The question is which of 15 crystals of space group Fm-3m has a mean nearest-neighbour distance of 2.765 Å, within 0.030 Å. The mean nearest-neighbour distance is calculated with AM05 in VASP, one candidate at a time.

The table below gives the known mean atomic mass of each candidate.

```
candidate,mean atomic mass (u)
Ba2ZnWO6,61.99
Ba2MgWS6,67.52
AlInFe6C2,50.09
Cs2SnCl6,66.36
ScPb2SbO6,67.71
Ba2TaBiO6,76.06
CuPt7,178.64
Ba2ZrHfO6,64.04
HfTiPb2O6,73.68
HfTiSn2O6,55.98
ScPb2BiO6,76.43
HfTiGe2O6,46.76
CaAsO3,32.60
Cs2MoCl6,63.83
Fe3Si,48.91
```

What helps in picking candidates is that, for crystals of space group Fm-3m, earlier results mostly pair a higher mean atomic mass with a larger mean nearest-neighbour distance.

For Ba2TaBiO6, the first one tried, the mean nearest-neighbour distance is 2.228 Å.

The result is below the target, so I moved to a crystal with a higher mean atomic mass, namely CuPt7 (178.64 u). That gives 2.737 Å.

So this crystal is the one, found after two runs.